Calculations with HSEsol in the unnamed code were used to find the biaxial strain in the (001) plane at which the minimum direct gap of ZrHfTi2O8 (Pmmm) is 3.27 eV, within 0.01 eV. Before these calculations, all crystal structures were relaxed with PBE. There are no runs outside -2, -1, 0, +1 and +2 %, so intermediate settings cannot be checked.

A first run at 0 % yields 3.35 eV. The value is above target. To find the direction, a second run at -2 % gives 3.41 eV. The last two runs, joined by a straight line, reach the target at roughly +2.7 %. At +2 %, the nearest possible setting, the result is 3.27 eV. That is close enough to 3.27 eV to be within the tolerance, so no further runs are needed.